### Finding the thickness of a film with (001) faces that sets the electron affinity of ZnS (P4_2/mnm)

Target: an electron affinity of 3.34 eV ± 0.01 eV for ZnS (P4_2/mnm). Setting varied: thickness of a film with (001) faces. Method: r2SCAN in VASP 6.6.1. Runs are available only at 3.8, 7.6, 11.4 and 15.2 Å.

A first calculation at 3.8 Å yields 2.98 eV.

The first result, obtained at the outermost setting, is under the target. All remaining settings therefore lie in one direction, and the next run, with 7.6 Å, gives 3.28 eV.

Moving on in the same direction to 11.4 Å gives 3.34 eV.

This is within the tolerance, and the search ends.